Searching over the strain along [001] under uniaxial stress for a chosen density of PdPtSe2S2 (P-1)

To find the strain along [001] under uniaxial stress at which the density of PdPtSe2S2 (P-1) comes to 6.872 g/cm³ (within 0.008 g/cm³), I ran rev-vdW-DF2 calculations in Quantum ESPRESSO. Keep in mind that calculations could only be done for -3, -2, -1 and 0 %.

A first run at -2 % yields 6.979 g/cm³.

Here the physics helps: stretching a crystal usually lowers its density. With the current value too high, the search moves to -1 %, giving 6.928 g/cm³.

Drawing a straight line through the last two points puts the target near +0.1 %. At 0 %, the closest setting available, the result is 6.873 g/cm³.

That matches 6.872 g/cm³ within tolerance, so the search is done.

For reference, this table lists every run from the steps above, in order.

```
strain (%)  density (g/cm³)
-2                    6.979
-1                    6.928
0                     6.873
```